To locate the pressure that brings the lattice parameter a of Cu3Rh (Cmme) to 2.684 Å (tolerance 0.001 Å), we carried out a series of PET-OMat-S calculations with UPET. Calculations are available only at the following settings: 0, 2, 4 and 6 GPa.

The search started at 0 GPa with a result of 2.693 Å. It is known that pressure usually shortens the lattice parameters. As the value so far was too high, the search moved to 2 GPa, where the result was 2.686 Å. Continuing in the same direction, the calculation at 4 GPa gives 2.680 Å. Neither 2 GPa nor 4 GPa, although adjacent and bracketing the target of 2.684 Å, yields a result within the tolerance. The closest is obtained with 2 GPa, at 2.686 Å. A linear estimate between the two results gives about 2.7 GPa for the point at which the target would be met.